The question for Cs2LiSbI6 (Fm-3m) is this: at which pressure does its minimum direct gap come to 2.53 eV, within 0.01 eV? Calculations with r2SCAN in the unnamed code will tell us. The only settings at which we can run the calculation are 0, 1.5, 3 and 6 GPa.

The first run, at 0 GPa, gives 2.42 eV.

The first run was made at one end of the range of settings, and its value came out too low. Only settings on one side of it are left to try, so we turn next to 3 GPa, which gives 2.47 eV.

If we draw a straight line through the last two results, it meets the target at roughly 6.6 GPa. We therefore run at 6 GPa, the closest setting available, and obtain 2.53 eV.

This meets the target of 2.53 eV within the tolerance, which brings the search to an end.